Going through crystals of space group I-4 that contain sulfur to hit a chosen band gap

Out of 11 crystals of space group I-4 that contain sulfur, which one has a band gap of 0.880 eV, within 0.090 eV? We calculate band gap one candidate at a time with PBEsol in GPAW 26.7.0.

For each candidate, the formation energy is already known from earlier calculations, as shown in the table.

| candidate | formation energy (eV/atom) |
|---|---|
| ZnAu2SnS4 | -0.2685 |
| ScInAg2S4 | -0.7715 |
| Ga4Ge2SeS | -0.2859 |
| ScCdSbS4 | -0.7212 |
| AlCdSbS4 | -0.5238 |
| In4SeC2S | 0.1679 |
| ZnInCdCuS4 | -0.6236 |
| Cu2HgSnS4 | -0.3472 |
| SiGeS4 | -0.5081 |
| AlGaCdS4 | -0.8400 |
| ScZnCdCuS4 | -0.9410 |

In crystals of space group I-4 that contain sulfur, the trend from earlier results is that the band gap is mostly smaller where the formation energy is higher. We'll let that guide the choice.

The first candidate is Cu2HgSnS4, which gives 0.000 eV.

Too low. Next is ScCdSbS4, whose formation energy is lower at -0.7212 eV/atom, and it gives 0.905 eV.

This one meets the target of 0.880 eV within the tolerance, which makes it the crystal we were after.